Among 9 crystals that contain potassium, I wanted to find one with a band gap of 6.6 eV, allowing 0.1 eV. Rather than calculating all of them, I computed the band gap with HSE06@PBE in GPAW 26.7.0 for one candidate after another. I did not relax the structures with the method used for the properties but beforehand, with r2SCAN. The following table shows the mean atomic mass for each candidate, known in advance.

| candidate | structure | mean atomic mass (u) |
|---|---|---|
| KZr2AlO6 | Amm2 | 34.45 |
| K2CO3 | C2/c | 23.03 |
| K2TeOF4 | Cmcm | 37.22 |
| Rb2KAsCl3F3 | Fmm2 | 44.83 |
| KSrGeO3F | P-6m2 | 38.05 |
| K2CdCl4 | I4/mmm | 47.49 |
| KAgCl2 | P-3m1 | 54.47 |
| K5Br2Cl3 | C2/m | 46.16 |
| KMgBi | P4/nmm | 90.79 |

Earlier results for crystals that contain potassium show that those with a higher mean atomic mass mostly have a smaller band gap. I use this to guide the choice of the next candidate.

A first calculation, for K5Br2Cl3, gives 5.8 eV. Since the value falls short of the target, the next candidate should have a lower mean atomic mass. I chose K2TeOF4 (37.22 u) and obtained 6.5 eV. That matches the target of 6.6 eV, and the search among the crystals is complete.